Sought is a crystal among 8 crystals of three elements whose minimum optical phonon frequency is 31 cm⁻¹ (within 2 cm⁻¹). Candidates are calculated one after the other with PBEsol+D3, using SIESTA 5.4.2. From earlier calculations, the following values of bulk modulus are available for the candidates:

| candidate | bulk modulus (GPa) |
|---|---|
| Ga2TeSe (P3m1) | 30.1 |
| P2Te2Se (R-3m) | 51.9 |
| Zn4TeSe3 (P-43m) | 68.7 |
| ZnCdSe2 (P3m1) | 63.4 |
| Cd4Te3S (Pmm2) | 49.6 |
| NaClO3 (P2_1/m) | 36.0 |
| Ga2TeSe (P-6m2) | 34.2 |
| LiZnAs (half-Heusler) | 62.2 |

The candidates were chosen with the help of a trend seen in earlier results for crystals of three elements: where the bulk modulus is higher, the minimum optical phonon frequency is mostly higher as well.

The search is started with Zn4TeSe3. Its minimum optical phonon frequency is found to be 48 cm⁻¹. The result is above the target. ZnCdSe2, whose bulk modulus is lower (63.4 GPa), is calculated next, and 30 cm⁻¹ is obtained. With this, the sought crystal is found, and no further candidates were calculated.